**Minimum direct gap of crystals that contain germanium: search for a target value**

Among 13 crystals that contain germanium, one with a minimum direct gap of 3.17 eV, to within 0.10 eV, is sought. Each candidate is calculated in turn with TM in VASP. For each candidate, the volume per atom is known from earlier calculations:

```
candidate         structure  volume per atom (Å³)
GeO2                 P3_121                 13.13
CaGeO3                  R-3                 11.74
La2MgGeO6               R-3                 11.72
GeS2                  I-42d                 22.86
ZnGeP2                I-42d                 19.63
Si3GeO8                Cmmm                  8.25
SiGe2SnO8              Immm                  9.80
HfGeO3     cubic perovskite                 13.46
Ge2Bi2O7              Fd-3m                 12.08
ZnGeSb2               I-42d                 27.85
GeO2                   Pbcn                  9.27
ZnGeAs2               I-42d                 22.22
GeSnO3     cubic perovskite                 13.05
```

For crystals that contain germanium, earlier results link the volume per atom to the minimum direct gap: where the volume per atom is larger, the minimum direct gap is mostly smaller. The choice of candidates follows this.

For CaGeO3, the first candidate, the minimum direct gap comes out as 4.30 eV. This is too high, so a crystal with a larger volume per atom is next: ZnGeP2, at 19.63 Å³. It gives 1.28 eV. A straight line through the last two results puts the target at a volume per atom of about 14.69 Å³. HfGeO3 comes nearest among those left, at 13.46 Å³, and gives 1.84 eV. The result falls short of the target. Ge2Bi2O7, whose volume per atom is smaller at 12.08 Å³, follows and gives 3.13 eV. Ge2Bi2O7 yields 3.13 eV and ends the search after four runs.